Calculations at the optB88-vdW level with VASP were used to find the pressure for which the band gap of SeC2S2N2 (Pnma) equals 1.97 eV to within 0.01 eV. All calculations were performed on geometries previously relaxed with r2SCAN+D3(BJ). Only the settings 0, 0.5, 1 and 1.5 GPa could be sampled in the calculations.

The first calculation, performed at 0 GPa, yielded 2.07 eV. The first run sat at the edge of the available settings and exceeded the target. The search therefore moved inward to 0.5 GPa, where the result was 2.02 eV. Linear estimation from the last two runs gives approximately 1.00 GPa. The calculation was therefore performed at 1 GPa, the nearest setting available, and gave 1.97 eV. This result agrees with the target within the tolerance, so that no further runs were required.